This search finds the pressure that brings the lattice parameter b of Zn4TeS3 (Cm) to 3.8376 Å, with a tolerance of 0.0060 Å. All runs were done with MACE-MPA-0 in MACE. Keep in mind that the calculations are available at 0, 2, 4, 6 and 8 GPa and at no other settings.

Starting at 2 GPa, we obtain 3.9276 Å. At this point the result is too high. It is known that pressure usually shortens the lattice parameters. Following that, the next run uses 4 GPa, and the value there is 3.8887 Å. Fitting a straight line to the last two runs gives about 6.6 GPa. The nearest available setting, 6 GPa, yields 3.8546 Å. Since the last step moved toward the target without reaching it, we go further, to 8 GPa, and obtain 3.8244 Å. Between the neighbouring settings 6 GPa and 8 GPa the result passes through the target of 3.8376 Å, but neither setting lands inside the tolerance. The best available is 8 GPa, giving 3.8244 Å. A straight-line estimate places the crossing near 7.1 GPa.

Below is the complete list of runs, kept in the order in which they were done.

| pressure (GPa) | b (Å) |
|---|---|
| 2 | 3.9276 |
| 4 | 3.8887 |
| 6 | 3.8546 |
| 8 | 3.8244 |